Band gap of Sn2SeS3 (Pm) as a function of number of layers

Problem: find the number of layers for which the band gap of Sn2SeS3 (Pm) equals 0.80 eV within a tolerance of 0.01 eV. Calculations use PBE+D3(BJ) in GPAW 26.7.0. Consider only 1, 2, 3 and 4 layers, since runs at any other setting are not possible here.

The first run, at 1 layer, gives 1.09 eV. At the outermost setting the value is too high. The remaining candidates all lie on one side, and the next is 3 layers. This run gives 0.89 eV.

The value moved toward the target but did not reach it, so we continue to 4 layers. The result is 0.80 eV. Since this agrees with the target 0.80 eV within the tolerance, the search stops here.